Calculations with MACE-MPA-0 in MACE were run one candidate at a time to find which of 10 crystals that contain arsenic had a density of 5.24 g/cm³, within 0.08 g/cm³. Before the search, the mean atomic mass of every candidate was already known. The values are listed here.

| candidate | structure | mean atomic mass (u) |
|---|---|---|
| Al3AsP2 | I-4m2 | 36.3 |
| In3As2P | I-4m2 | 87.5 |
| Al2Ga4SbAs5 | P3m1 | 69.1 |
| In4As3P | Pm | 89.4 |
| Rb2Ca2SbAs | P4mm | 74.6 |
| GaIn5As6 | Pmm2 | 91.1 |
| Zr2Fe2AsI | R3m | 82.7 |
| AlIn3Sb2As2 | Cmm2 | 95.6 |
| In5As2P3 | R3m | 81.7 |
| Ga3Sb2As | I-4m2 | 87.9 |

For crystals that contain arsenic, earlier results had shown that the mean atomic mass and the density mostly rose together, with a higher mean atomic mass giving a higher density. We relied on this when choosing.

The first candidate was In5As2P3, whose density came out at 4.87 g/cm³.

Because the last result was too low, In3As2P, with a higher mean atomic mass of 87.5 u, was calculated next and gave 5.08 g/cm³.

The last two results, joined by a straight line, suggested a mean atomic mass of about 91.9 u. The next run was therefore for GaIn5As6, at 91.1 u, and gave 5.27 g/cm³.

This crystal met the requirement, and no further candidates were checked.